## Finding a crystal with a given surface energy among films that contain tin

The task: find one of 10 films that contain tin whose surface energy is 0.467 J/m², within 0.050 J/m². We calculate candidates one by one with PBEsol in GPAW 26.7.0.

The table below shows the mean nearest-neighbour distance for each candidate, taken from earlier calculations.

| candidate | crystal structure | film | mean nearest-neighbour distance (Å) |
|---|---|---|---|
| Cu2AgSn(100) | Pmn2_1 | 4.4 Å | 2.6247 |
| GeSnO4(001) | P-42_1m | 12.2 Å | 1.9358 |
| GeSnTe2(010) | Cm | 6.4 Å | 2.7532 |
| Si2Ge2SnC(11-20) | P3m1 | 7.6 Å | 2.1751 |
| GeSnSeS(11-20) | R3m | 4.0 Å | 2.5154 |
| NiCuAgSn(110) | F-43m | 6.5 Å | 2.6084 |
| TiMn2Sn(100) | Ama2 | 6.6 Å | 2.4866 |
| GaSnTe2(110) | P4/mmm | 6.1 Å | 2.8726 |
| ZnSnP2(110) | I-42d | 4.0 Å | 2.3551 |
| CdSnP2(11-20) | P3m1 | 8.3 Å | 2.4729 |

Earlier data on films that contain tin show a trend. Those with a larger mean nearest-neighbour distance mostly have a lower surface energy. We let this trend guide the search.

The first candidate is Cu2AgSn(100). Its surface energy comes out as 0.938 J/m². We need a lower value, so we move to a larger mean nearest-neighbour distance. GaSnTe2(110) has 2.8726 Å and gives 0.190 J/m². The last two results give a linear estimate: a mean nearest-neighbour distance of about 2.7808 Å. We take GeSnTe2(010), at 2.7532 Å, as the nearest remaining candidate. It gives 0.434 J/m². So this crystal is the one we want. The search ends.